Calculations at the LDA level in VASP were used to locate the biaxial strain in the (0001) plane at which SnS2 (CdI2 type) attains a volume per atom of 21.692 Å³, to within 0.020 Å³. Runs can be carried out only at -0.75, 0, +0.75 and +1.5 %, with no intermediate settings.

We began at 0 %, which yields 21.844 Å³. With the current value too high, the choice of the next setting follows from the fact that stretching a crystal usually gives it more volume. Accordingly, -0.75 % is calculated next and yields 21.686 Å³. The result lies close enough to 21.692 Å³ to fall within the tolerance, and no further runs are needed. By interpolating between the calculated points, we estimate that exactly 21.692 Å³ is reached near -0.722 %.